Search among point defects in crystals that contain nitrogen for a target substitution energy

Among 13 point defects in crystals that contain nitrogen, one with a substitution energy of 1.3 eV, within 0.2 eV, was sought. Each candidate was calculated in turn with SevenNet-l3i5 in SevenNet 0.13.0. For each candidate, the change in volume per atom from earlier calculations is given here.

| candidate | crystal structure | defect | change in volume (%) |
|---|---|---|---|
| InN | rock salt | Pb-doped, cell of 32 atoms | 1.8 |
| YSc4GaN6 | P2/m | O-doped, cell of 24 atoms | 0.3 |
| Si2GeN4 | Imma | S-doped, cell of 28 atoms | 5.1 |
| Zr3InN2 | P6_3/mmc | C-doped, cell of 36 atoms | 0.4 |
| TaNb2CN2 | P-6m2 | V-doped, cell of 24 atoms | -1.4 |
| Ge3N4 | Fd-3m | C-doped, cell of 28 atoms | 0.4 |
| Al3InN4 | P-43m | Zn-doped, cell of 32 atoms | -1.2 |
| BaHfN2 | P4/nmm | Ti-doped, cell of 32 atoms | -1.2 |
| CaGaN | P4/nmm | C-doped, cell of 24 atoms | 1.3 |
| SiN2 | Pa-3 | Co-doped, cell of 48 atoms | 0.4 |
| Ta2WMoN4 | P-6m2 | Nb-doped, cell of 32 atoms | -0.1 |
| ZrHfN2 | P4/mmm | C-doped, +1% biaxial strain in the (001) plane, cell of 32 atoms | 0.2 |
| AlB5N6 | Cm | C-doped, cell of 48 atoms | 0.5 |

Earlier results for point defects in crystals that contain nitrogen showed that those with a larger change in volume per atom mostly had a higher substitution energy. This guided the choice of candidates.

C-doped CaGaN was taken as the first candidate. Its substitution energy was 3.2 eV.

The value exceeded the target, so the search moved to a smaller change in volume per atom, taking Nb-doped Ta2WMoN4 (-0.1 %). It gave -2.1 eV.

From the last two results, a straight line pointed to a change in volume per atom of about 0.8 %. The remaining crystal closest to this was C-doped AlB5N6, with 0.5 %. Its result was 2.9 eV.

A linear estimate from the last two results placed the target near a change in volume per atom of 0.3 %. The closest remaining candidate was O-doped YSc4GaN6, at 0.3 %, which gave -3.3 eV.

The result was below the target, and the next candidate was chosen with a larger change in volume per atom. This was C-doped Zr3InN2 (0.4 %), which gave 1.4 eV.

This was the crystal that had been looked for, and the search ended after five runs.